### Screening crystals of space group P4/nmm for a target electron–phonon coupling constant

Among 9 crystals of space group P4/nmm, one is wanted with an electron–phonon coupling constant of 0.42, give or take 0.02. The electron–phonon coupling constant comes from r2SCAN calculations in the unnamed code, run for one candidate at a time.

The table below lists the Drude plasma energy of each candidate, taken from earlier calculations.

| candidate | Drude plasma energy (eV) |
|---|---|
| ScHfSb | 3.4 |
| Nb2Pd | 4.9 |
| TaSiAs | 2.7 |
| InCu2 | 9.4 |
| NiPdGe | 3.4 |
| PtRu | 7.6 |
| TaSiP | 2.6 |
| TaSiSb | 2.5 |
| TiNbCu | 5.2 |

The choice here is guided by earlier results for crystals of space group P4/nmm, where a higher Drude plasma energy has mostly come with a larger electron–phonon coupling constant.

The search starts with TaSiAs, which gives 0.28. Too low. Moving to a higher Drude plasma energy, the next choice is Nb2Pd (4.9 eV), which yields 0.56. Since the result is above the target, a crystal with a lower Drude plasma energy comes next. ScHfSb, at 3.4 eV, gives 0.42. So this is the crystal in question, and the search stops after three runs.